Selecting among crystals that contain yttrium by volume per atom

Which of 9 crystals that contain yttrium has a volume per atom of 13.088 Å³, within 0.600 Å³? The candidates were calculated one at a time with LDA in CP2K 2026.2 to answer this.

Each candidate's mean atomic mass, available before the search, appears in the table below.

| candidate | mean atomic mass (u) |
|---|---|
| Y2ScInN4 (P2/m) | 49.20 |
| Cs2YAgCl6 (Fm-3m) | 67.53 |
| YBiSe2S (R3m) | 97.58 |
| YSbTeSe (R3m) | 104.31 |
| YIn3 (Cu3Au type) | 108.34 |
| YInAg2Te4 (I-4) | 116.23 |
| YAl3In2N6 (Cm) | 40.29 |
| YAl2N3 (P3m1) | 30.82 |
| YMgGaSnN4 (Pm) | 44.71 |

Since earlier results for crystals that contain yttrium mostly pair a higher mean atomic mass with a larger volume per atom, candidates were chosen with this in mind.

1. For YMgGaSnN4, the first candidate, the calculated volume per atom is 13.853 Å³.
2. To bring the value down, the search moves to a lower mean atomic mass and takes YAl3In2N6 (40.29 u), which gives 12.800 Å³.

This is the crystal the search was looking for, so no further candidates were examined.